The task is to find the pressure at which NiSb (NiAs type) has a change in volume per atom of -8.337 %, to within 0.400 %. The answer is sought through LDA calculations in SIESTA. Results can be obtained at 5, 10, 15 and 20 GPa and at no other setting.

Starting at 20 GPa, one obtains -10.351 %.

The search began at the end of the range. That first value was too low. So the remaining settings all lie on one side. Next comes 10 GPa, which gives -5.991 %.

The straight line through the two most recent results meets the target at about 15.4 GPa. The nearest possible setting is 15 GPa, and it gives -8.315 %.

This falls within the tolerance of the target, so the search ends.